Locating a prescribed maximum zone-centre phonon frequency without LO shift among crystals that contain indium

Of 8 crystals that contain indium, one with a maximum zone-centre phonon frequency without LO shift of 308.4 cm⁻¹, within 10.0 cm⁻¹, is sought. Each candidate is calculated in turn with PET-OMAD-S in UPET 0.3.1. Values of bulk modulus from earlier calculations are as follows.

```
candidate,structure,bulk modulus (GPa)
In7Au4Sn,P-43m,68
GaInO2,R-3m,132
Sc3GaInN5,R3m,196
InAgO2,P6_3/mmc,120
InN,rock salt,172
YAlInN3,Cm,133
AlInS3,P6_3/mmc,82
In4As3P,P-43m,56
```

The choice is guided by earlier results for crystals that contain indium, in which those with a higher bulk modulus mostly also have a higher maximum zone-centre phonon frequency without LO shift.

First candidate: YAlInN3, with a maximum zone-centre phonon frequency without LO shift of 718.4 cm⁻¹. Above the target, so the choice moves to a lower bulk modulus. In7Au4Sn (68 GPa) gives 147.9 cm⁻¹. Estimate (straight line, last two results): bulk modulus of 86 GPa. Remaining candidate closest to it: AlInS3, 82 GPa. Result: 450.6 cm⁻¹. After three runs, the search ends without a match. The results and the search rule place the required bulk modulus between 68 GPa and 82 GPa, and none of the untried candidates falls in that range. The nearest value obtained is AlInS3's, 450.6 cm⁻¹.